## Selecting a crystal by band gap from crystals of three elements

Among 14 crystals of three elements, which one reaches a band gap of 2.24 eV within 0.20 eV? PBEsol0 calculations in VASP 6.6.1 test one candidate at a time. Relaxation of the crystal structures was done first, with PBE.

Known values of the mean atomic mass for all candidates:

| candidate | structure | mean atomic mass (u) |
|---|---|---|
| CsMnF3 | cubic perovskite | 49.0 |
| HgCdTe2 | R3m | 142.1 |
| KNbO3 | R3m | 36.0 |
| SnSiO4 | P2 | 35.1 |
| NaAuCl2 | P3m1 | 72.7 |
| HfSiO4 | P2 | 45.1 |
| BaZrO3 | Imma | 55.3 |
| CaTiO3 | cubic perovskite | 27.2 |
| BaTiO3 | C222_1 | 46.6 |
| Pb4SeS3 | I4/mmm | 125.5 |
| SrZrO3 | Pnma | 45.4 |
| Al4SbAs3 | Pmm2 | 56.8 |
| Cd4Te3Se | P-43m | 113.9 |
| ScInO3 | R32 | 41.6 |

Among crystals of three elements, a higher mean atomic mass has mostly gone with a smaller band gap in earlier results, and the search uses this as a guide. The first candidate is HfSiO4, with a band gap of 7.13 eV. Since the value lies above the target, HgCdTe2 is chosen next for its higher mean atomic mass of 142.1 u. It yields 0.99 eV. A linear estimate from the last two results points to a mean atomic mass of about 122.4 u. The closest remaining candidate is Pb4SeS3, at 125.5 u, which gives 1.46 eV. The value is too low. With a lower mean atomic mass of 113.9 u, Cd4Te3Se is next and gives 1.88 eV. To raise the result, a crystal with a lower mean atomic mass is taken: NaAuCl2 (72.7 u). Its result is 2.23 eV. This crystal meets the target of 2.24 eV within the tolerance and is the one that was looked for.